Choosing the pressure for a target lattice parameter a in KI (NiAs type)

We want to know at what pressure the lattice parameter a of KI (NiAs type) comes to 4.7234 Å, give or take 0.0200 Å. To find out, we run PBE in VASP. The available settings are 0, 1, 2 and 3 GPa. Nothing in between can be computed.

We start at 0 GPa and get 4.9737 Å.

A value that is too high has to be corrected, and because pressure usually shortens the lattice parameters, the correction means going to 1 GPa. That run gives 4.8304 Å.

The linear estimate from the last two runs is about 1.7 GPa. At 2 GPa, the nearest available setting, we get 4.7235 Å.

That falls within the tolerance, so the search is finished.